We search 10 single layers for one whose minimum direct gap equals 0.802 eV within 0.040 eV. Each candidate requires a calculation with r2SCAN+rVV10, carried out in VASP 6.6.1.

For each candidate, the mean nearest-neighbour distance has already been calculated. These values are collected in the following table.

\begin{tabular}{lr}
\hline
candidate & mean nearest-neighbour distance (Å) \\
\hline
Ge2Sb4Te5Se3 & 2.8836 \\
GeSb2Te3Se & 2.8934 \\
GeSnSb4Te8 & 3.0011 \\
ScGeBiTe4 & 2.9537 \\
Ge5Sn3Se4S4 & 2.4974 \\
GeS & 2.4052 \\
WSeS & 2.4527 \\
Sn2TeSe & 2.7923 \\
GeSb2S4 & 2.6389 \\
Hf2TiS6 & 2.4664 \\
\hline
\end{tabular}

Since earlier results for single layers show that a larger mean nearest-neighbour distance mostly comes with a smaller minimum direct gap, the candidates are chosen with this in mind. The first candidate is GeS, and its minimum direct gap comes out as 1.958 eV. This is too high, so a crystal with a larger mean nearest-neighbour distance is chosen next: ScGeBiTe4, with a mean nearest-neighbour distance of 2.9537 Å. It gives 1.046 eV. The result exceeds the target. The next candidate therefore has a larger mean nearest-neighbour distance: GeSnSb4Te8 (3.0011 Å), which gives 0.793 eV. This agrees with the target of 0.802 eV within the tolerance, which identifies the crystal sought after three runs.